The aim is to find which of 12 crystals that contain tin has a Young's modulus of 70 GPa, within 10 GPa. The Young's modulus is calculated for one candidate at a time with MACE-MPA-0+D3(BJ) in MACE.

Values of formation energy from earlier calculations are available for all candidates and are given below.

| candidate | structure | formation energy (eV/atom) |
|---|---|---|
| SiSn3C4 | P-43m | 0.4552 |
| SrSnO3 | cubic perovskite | −2.4694 |
| Zn2SiSnO6 | R3 | −2.0132 |
| Hf2Sn2Se3S5 | Cm | −1.0405 |
| CaSn3SeS3 | P4/mmm | −0.9504 |
| Ba2SrSn3O9 | Cmmm | −2.4642 |
| TiSn4S10 | P-3m1 | −0.7002 |
| CaSn3Se2S2 | P4/mmm | −0.9292 |
| HfSi2SnO8 | Immm | −2.7378 |
| Ge2SnS4O2 | P1 | −0.7633 |
| SiGeSn2O8 | P2_1 | −2.0930 |
| CaLiSnHO4 | P2_1 | −2.1471 |

For crystals that contain tin, a higher formation energy has in earlier results usually been accompanied by a lower Young's modulus. The next candidate was selected accordingly. The first candidate is HfSi2SnO8, with a calculated Young's modulus of 331 GPa. The value exceeds the target. The next candidate therefore has a higher formation energy: TiSn4S10, at −0.7002 eV/atom, which gives 66 GPa. As the result lies within the tolerance, the search ended with this crystal.